The target is a minimum direct gap of 1.747 eV for WSeS (P-3m1). A deviation of up to 0.030 eV is acceptable. We change the biaxial strain in the (0001) plane and calculate with r2SCAN+rVV10 in VASP 6.6.1. Before these calculations, the structures were relaxed. The method used for that step was PBE+D3(BJ). Keep in mind that only a few settings are available. They are -2.4, -1.2, 0, +1.2 and +2.4 %.

Our starting point is 0 %. There the calculation gives 1.838 eV. The result is above the target. We do not yet know the direction to move. We try +2.4 % and get 1.535 eV.

A linear estimate from the last two runs points to about +0.7 %. We cannot use that exact value. The closest setting is +1.2 %, and it gives 1.678 eV. Between 0 % and +1.2 % there are no more settings to try. The target of 1.747 eV sits between their two results. Both results fall outside the tolerance. We report +1.2 % as the closest, with 1.678 eV. A straight line through both results meets the target near +0.7 %.